A volume per atom of 17.1 Å³, within 0.6 Å³, is the target of this search among 12 crystals of three elements. For each candidate, the volume per atom is obtained from a separate PBE calculation in VASP. Known values of the mean atomic mass for the candidates are collected in the table below.

```
candidate            mean atomic mass (u)
Co5NiP3 (Amm2)                       49.6
Ni2WSi3 (Pmc2_1)                     64.2
Nd12Mn6Ga (Im-3)                    112.1
NbNO (I4_1md)                        41.0
Pt8SiGe3 (P-6m2)                    150.6
Hg2Ir2O7 (Fd-3m)                     81.6
ScAg2Au (Heusler)                   114.4
Mg3CdTe4 (P-43m)                     87.0
SmCd2Co4 (Fmmm)                      87.3
LiNiO2 (R-3m)                        24.4
Hf5NiSn3 (P6_3/mcm)                 145.3
Co2RhW (P4/mmm)                     101.2
```

Candidates are selected using a trend found in earlier results for crystals of three elements: those with a higher mean atomic mass mostly have a larger volume per atom.

The first candidate is Ni2WSi3, for which a volume per atom of 13.1 Å³ is obtained.

A higher mean atomic mass is sought in the next candidate because the last result lies below the target. This leads to SmCd2Co4, with 87.3 u, which gives 17.3 Å³.

The target is thereby met within the tolerance, and this crystal is taken as the one looked for.